# Finding the strain along the line at right angles to a shortest lattice vector under uniaxial stress that gives GeSe (single layer) a set minimum direct gap

At which strain along the line at right angles to a shortest lattice vector under uniaxial stress does the minimum direct gap of GeSe (single layer) come to 1.00 eV? We accept results within 0.01 eV. The calculations use r2SCAN in VASP. Before these calculations, the structures had been relaxed with a different method, PBEsol. Only the following settings are possible for the runs: -2, -1, 0, +1 and +2 %.

We begin with a run at 0 %. It gives 1.03 eV. The result is too high. One run is not enough to show the direction. So we also run at -1 %, which gives 0.99 eV.

That is close enough to the target of 1.00 eV. The search stops here. By interpolation between the runs, the exact target of 1.00 eV lies at about -0.75 %.